## Finding a crystal with a target mean nearest-neighbour distance among crystals that contain selenium

We search 13 crystals that contain selenium for a mean nearest-neighbour distance of 2.39 Å, allowing 0.02 Å. The mean nearest-neighbour distance of each candidate is computed separately with MACE-MPA-0+D3(BJ) in MACE 0.3.16. The following table gives the known mean atomic mass for all candidates.

| candidate | mean atomic mass (u) |
|---|---|
| MoSeS (P6_3mc) | 68.99 |
| Mo2TeSe2S (Cm) | 84.92 |
| In3Sb3Te5SeS3 (Cm) | 101.53 |
| LaAlSe3 (R-3c) | 80.56 |
| Sn2SeS3 (P-1) | 68.76 |
| GaIn3Se4 (P3m1) | 91.26 |
| Al2SeS (R3m) | 41.25 |
| MoSe2 (P2_1/m) | 84.63 |
| Ga2TeSe (R3m) | 86.50 |
| Cu2Bi2SeSO2 (P4mm) | 86.01 |
| BaSrSeO (P4/mmm) | 79.98 |
| H4SeCN2 (P-42_1m) | 15.38 |
| Cd2TeSe (R3m) | 107.85 |

For crystals that contain selenium, earlier results link a higher mean atomic mass to a larger mean nearest-neighbour distance in most cases. Candidates are picked with this in mind. First, Ga2TeSe: the result is 2.50 Å. Since the value is above the target, we turn to BaSrSeO, with a lower mean atomic mass of 79.98 u. It returns 2.95 Å. Contrary to the rule of thumb, the result for BaSrSeO is further from the target. So the mean atomic mass does not fully determine the outcome. The search goes on. To bring the value down, the next candidate has a lower mean atomic mass. This is Sn2SeS3 at 68.76 u, giving 2.60 Å. This is too high, so the next candidate has a lower mean atomic mass: Al2SeS, with 41.25 u. It gives 2.38 Å. This is within the tolerance, so this crystal is the one sought.